## Search over biaxial strain in its plane for a prescribed mean nearest-neighbour distance in SnSe (single layer)

Calculations with PBEsol in VASP 6.6.1 were used to find the biaxial strain in its plane that brings the mean nearest-neighbour distance of SnSe (single layer) to 2.6928 Å within 0.0009 Å. Within this data set, the setting takes the values -2, -1, 0, +1 and +2 % only.

A first run was made at 0 %. It gives 2.6886 Å. Too low. With only one run, the direction is unknown, so +1 % was tried next. The result is 2.6845 Å.

The last two results, connected by a straight line, meet the target at about -1.0 %. At -1 %, the closest available setting, the result is 2.6932 Å. The deviation from the target of 2.6928 Å is within the tolerance, and the search ends after three runs.